We have 13 crystals that contain silicon and want the one whose maximum zone-centre phonon frequency without LO shift is 445.6 cm⁻¹, give or take 20.0 cm⁻¹. Each candidate is calculated separately with PET-OMat-S in UPET 0.3.1. For each candidate, the mean nearest-neighbour distance is known from earlier work. The table lists them.

| candidate | mean nearest-neighbour distance (Å) |
|---|---|
| Si2GeO6 (C2) | 1.6446 |
| Ni2HgSi (P4/mmm) | 2.4952 |
| ZrSi5Ge2C4 (Pmm2) | 2.0534 |
| VNi2RuSi8 (P4/mmm) | 2.3786 |
| Co2NiSiGe (P-6m2) | 2.3575 |
| PdIrSi2 (Pmm2) | 2.4604 |
| SiSn6Pb5 (P1) | 2.8430 |
| Si3SnO8 (Immm) | 1.8120 |
| TaWSi3Ge (Amm2) | 2.6698 |
| BaZrIr6Si4 (P6/mmm) | 2.5631 |
| Co2SiGe (P4/mmm) | 2.4740 |
| Mn5Fe5Si2B4 (Cm) | 2.1136 |
| Nb4Zn3Ga6Si3 (Pmm2) | 2.6413 |

Earlier results for crystals that contain silicon show that those with a larger mean nearest-neighbour distance mostly have a lower maximum zone-centre phonon frequency without LO shift. That is a useful guide when choosing the next candidate.

I started with VNi2RuSi8, which gives 423.9 cm⁻¹. We are below the target, so I chose Co2NiSiGe, which has a smaller mean nearest-neighbour distance (2.3575 Å). The calculation gives 457.5 cm⁻¹. So this crystal is the one, found after two runs.